We look for the biaxial strain in the (001) plane at which BaO (rock salt) has a volume per atom of 19.66 Å³, within 0.07 Å³, and run LDA calculations in Quantum ESPRESSO 7.5 to find it. We pick the answer from -2.4, -1.2, 0, +1.2 and +2.4 %, because those are the only settings we can run.

Starting at 0 %, we obtain 20.32 Å³.

So far the result is too high. We know that stretching a crystal usually gives it more volume, so the next run uses −2.4 % and gives 19.69 Å³.

This lies within the tolerance, so the search stops here after two runs.